Question: what thickness of a hydrogen-capped film with (110) faces gives SiC (zinc blende) an electron affinity of 2.84 eV, within 0.01 eV? The runs below use RPBE as implemented in GPAW 26.7.0. The geometries come from an earlier relaxation with PBE. The settings I can compute are limited to 4.7, 6.2, 7.8 and 9.3 Å.

I start at 7.8 Å and obtain 2.81 eV. That is too low, and one run does not show which way to go, so I try 9.3 Å. It gives 2.84 eV. This result lies within the tolerance of the target, and I stop after two runs.